The task: among 9 crystals of space group C2, find one with a Debye temperature of 259.3 K, within 10.0 K. Each candidate is calculated in turn with PET-OMAD-S in UPET 0.3.1.

Below is the volume per atom of each candidate, taken from earlier calculations.

```
candidate     volume per atom (Å³)
Al2GaInB2Sb6                25.689
Ge3Sn3N8                    12.976
ZnHgSnSe2S2                 25.230
LaYNb2O8                    12.967
Al3GaAg4S8                  20.748
SiGeSe2S2                   24.341
Hf5TiMo2N4                  13.909
TiTaSi2Ge2                  14.850
TaNb3N4                     10.674
```

Earlier results for crystals of space group C2 show a trend. Those with a larger volume per atom mostly have a lower Debye temperature. This guides the choice. First up: Hf5TiMo2N4, with a Debye temperature of 388.1 K. That is too high. So a crystal with a larger volume per atom comes next: Al3GaAg4S8, whose volume per atom is 20.748 Å³. It gives 261.9 K. This is within the tolerance. It is the crystal we were looking for.